The electron affinity of 9 films that contain indium is calculated one candidate at a time, with r2SCAN in GPAW, until one reaches 3.74 eV within 0.03 eV. Earlier calculations give the band gap for each candidate, as follows.

```
candidate	crystal structure	film	band gap (eV)
AlIn2SbP2(11-20)	P-3m1	3.8 Å	0.19
In3AsP2(010)	Imm2	18.9 Å	1.00
LiInSe2(010)	Pna2_1	4.2 Å	2.68
AlInTl2Se4(100)	I-42m	4.0 Å	1.36
GaIn2Sb2As(010)	Imm2	13.3 Å	0.27
Ga2InSb3(100)	I-4m2	8.8 Å	0.74
Al2InSbAs2(100)	Imm2	8.4 Å	1.17
In2SbAs(11-20)	P3m1	8.9 Å	1.24
InAs(11-20)	wurtzite	4.3 Å	2.07
```

For films that contain indium, earlier results link a larger band gap to a smaller electron affinity in most cases. The choice follows this rule.

1. First candidate: Al2InSbAs2(100). Its electron affinity comes out as 4.00 eV.
2. The value lies above the target, so AlInTl2Se4(100) is chosen for its larger band gap, 1.36 eV. It yields 4.50 eV.
3. AlInTl2Se4(100) gives a result further from the target, contrary to the rule of thumb. So more than band gap matters. As the result is too high, LiInSe2(010) is taken next, its band gap of 2.68 eV being larger. The calculation gives 3.73 eV.

That is close enough to the target, and this crystal is the one looked for.